Finding the wanted band gap among crystals of space group P1

This exercise looks for a band gap of 5.0 eV, within 0.2 eV, among 14 crystals of space group P1. Candidates are run one after the other with HSE06 in VASP. Before the calculations, each structure was relaxed using PBEsol. Each candidate's mean atomic mass is already available. The table lists it.

```
candidate      mean atomic mass (u)
CsK3Se5S                      67.71
SiGe3N4O2                     33.40
GaAg2BTeSe3                   82.60
TeSe5                         87.08
PdPtTeSeS2                    95.37
Al5InAs3P3                    47.28
Li2SnS2O                      35.45
SiGe2PbN4O2                   46.86
K4ZnCd3O6                     46.79
Na8TiSiO8                     21.55
SiGe3As4O2                    57.77
MgGa2Te3Se                    89.36
Sc2TaNbO8                     40.98
NaLiLa2Hf4O12                 60.68
```

Earlier results for crystals of space group P1 show that those with a higher mean atomic mass mostly have a smaller band gap. This guides the choice of the next candidate.

Starting with SiGe2PbN4O2, we get 2.9 eV.

This is too low, so the next candidate has a lower mean atomic mass: Na8TiSiO8, with 21.55 u. It gives 4.9 eV.

This crystal meets the target of 5.0 eV, and the search stops here.